The thickness of a film with (10-11) faces is varied until the mean nearest-neighbour distance of SrMg2As2 (P-3m1) lies within 0.002 Å of 2.740 Å. The mean nearest-neighbour distance is obtained with r2SCAN in the unnamed code. Only the settings 6.8, 10.1, 13.5 and 16.9 Å are available for calculation.

Run 1 is at 13.5 Å and gives 2.748 Å.
Too high a value results. A second run at 16.9 Å is made to find the direction and gives 2.754 Å.
The last step went the wrong way. The next run is at 10.1 Å, on the other side, and gives 2.739 Å.
The target is met within the tolerance. The search ends with this run.